# Identifying a crystal with a prescribed basal-plane product of resistivity and mean free path among crystals that contain yttrium

We searched among 8 crystals that contain yttrium for one with a basal-plane product of resistivity and mean free path of 14.359 ×10⁻¹⁶ Ω m², within 0.300 ×10⁻¹⁶ Ω m², calculating the basal-plane product of resistivity and mean free path with r2SCAN in VASP 6.6.1 for one candidate at a time. Earlier calculations provide the volume per atom for each candidate, and these values are collected in the following table.

| candidate | structure | volume per atom (Å³) |
|---|---|---|
| YSi2 | I4/mmm | 22.03 |
| Y2Si | R-3m | 30.17 |
| YC2 | I4/mmm | 13.93 |
| YB2 | P6/mmm | 12.15 |
| YSi2 | P6/mmm | 19.11 |
| Y2B | R-3m | 26.59 |
| Y2C | R-3m | 23.16 |
| YGa2 | P6/mmm | 20.83 |

Earlier results for crystals that contain yttrium link a larger volume per atom to a larger basal-plane product of resistivity and mean free path in most cases, and this tendency served as a guide in choosing among them. We began with YB2, for which the calculation yields 11.134 ×10⁻¹⁶ Ω m². As the value lies below the target, the search continued with YC2, which has a larger volume per atom of 13.93 Å³ and gives 12.491 ×10⁻¹⁶ Ω m². This is below the target, so we turned to a crystal with a larger volume per atom, namely YGa2 (20.83 Å³), which gives 14.349 ×10⁻¹⁶ Ω m². This candidate is accordingly the crystal in question, which brought the search to an end.